**Crystals of space group Pca2_1: matching a target maximum zone-centre phonon frequency without LO shift**

Target: a maximum zone-centre phonon frequency without LO shift of 202 cm⁻¹, within 20 cm⁻¹. The candidates are 10 crystals of space group Pca2_1. Their maximum zone-centre phonon frequency without LO shift is calculated one by one with MACE-MPA-0 in MACE. Each candidate already has a calculated volume per atom. The values are as follows.

```json
[
  {"candidate": "ZrS2", "volume per atom (Å³)": 20.2},
  {"candidate": "TiS2", "volume per atom (Å³)": 17.2},
  {"candidate": "CuSnO3", "volume per atom (Å³)": 11.3},
  {"candidate": "HfO2", "volume per atom (Å³)": 11.2},
  {"candidate": "TiNbO4", "volume per atom (Å³)": 11.9},
  {"candidate": "NiAsP", "volume per atom (Å³)": 14.9},
  {"candidate": "PdPtTe4", "volume per atom (Å³)": 25.1},
  {"candidate": "ZnAlNO", "volume per atom (Å³)": 11.4},
  {"candidate": "HfSe2", "volume per atom (Å³)": 23.1},
  {"candidate": "HfS2", "volume per atom (Å³)": 19.8}
]
```

The candidates are crystals of space group Pca2_1. For such crystals of space group Pca2_1, earlier results link a larger volume per atom with a lower maximum zone-centre phonon frequency without LO shift in most cases. The choice relies on this link.

First candidate: HfS2. The calculation gives 331 cm⁻¹. Too high. The next pick is HfSe2, whose volume per atom is larger, at 23.1 Å³. The result is 188 cm⁻¹. It matches the target of 202 cm⁻¹. The search stops after two runs.